The aim is a volume per atom of 11.7 Å³ for Sc2SiGeO7 (Cm), within 0.1 Å³, and the biaxial strain in the (001) plane needed for it is determined by calculation (rigid-ion Morse, LAMMPS). Runs are possible at -3, -1.5, 0, +1.5 and +3 % and at no other settings.

A first run was made at 0 %, giving 12.1 Å³. The value obtained so far is too high. Since stretching a crystal usually gives it more volume, the next run is made with −1.5 %, which gives 11.9 Å³. A straight line through the last two runs reaches the target at about −3.0 %. The nearest available setting, −3 %, was run next and gave 11.7 Å³. The tolerance is met, so the search is ended here.